Out of 11 crystals of space group P4/mmm that contain oxygen, I wanted one whose mean nearest-neighbour distance came to 2.2428 Å within 0.0100 Å. I ran PBE calculations in VASP, one candidate after another.

Each candidate's mean atomic mass was known in advance and is given here.

\begin{tabular}{lr}
\hline
candidate & mean atomic mass (u) \\
\hline
Sr2MnFeO6 & 38.20 \\
RuSnPb2O6 & 73.02 \\
In2CdSiO6 & 46.61 \\
BaTiSO2 & 49.85 \\
NbFePb2O6 & 65.91 \\
NaLaRu2O6 & 46.00 \\
Hf2SnPb3O9 & 82.75 \\
BaZr2PbO6 & 62.30 \\
ZrHfSn2O6 & 60.31 \\
Ba2TaNbO6 & 64.45 \\
BaTiAl2O6 & 33.52 \\
\hline
\end{tabular}

Earlier results for crystals of space group P4/mmm that contain oxygen showed that those with a higher mean atomic mass mostly had a larger mean nearest-neighbour distance, so I used that to guide the choice.

1. I started with NbFePb2O6, which gave 2.1307 Å.
2. The result was below the target, so the next candidate needed a higher mean atomic mass. I chose Hf2SnPb3O9 (82.75 u), which gave 2.2354 Å.

The result was within the tolerance, so the search among the crystals ended here after two runs.